# Search for the biaxial strain in the (001) plane that yields a specified mean nearest-neighbour distance in MnSiO4 (Cmmm)

The biaxial strain in the (001) plane at which the mean nearest-neighbour distance of MnSiO4 (Cmmm) reaches 1.812 Å, within 0.001 Å, is determined from calculations with PBE in VASP. Runs can be carried out at -0.5, 0, +0.5 and +1 % and at no other settings.

At 0 %, a value of 1.815 Å is obtained. The last value was found to be too high. This points to the side of −0.5 %, because stretching a crystal usually moves its atoms apart, and a value of 1.812 Å was obtained with that setting. Since the deviation from 1.812 Å is within the tolerance, this setting was accepted and the search was terminated after two runs.